Using UPET 0.3.1 and PET-OMAD-S+D3(BJ), a series of runs was performed on GaAlAs2 (P3m1) to locate the biaxial strain in the (0001) plane at which its volume per atom equals 22.4 Å³ within 0.1 Å³. Runs can be carried out at -1.5, -0.75, 0, +0.75 and +1.5 % and at no other settings.

At 0 %, the initial calculation yields 22.1 Å³. The result up to this point is too low. Given that stretching a crystal usually gives it more volume, the setting +1.5 % is taken next, and it gives 22.6 Å³. From a linear estimate based on the last two runs, about +0.90 % is expected to give the target. The calculation is therefore run at +0.75 % and returns 22.4 Å³. This value meets the target within the tolerance, and the search is therefore complete.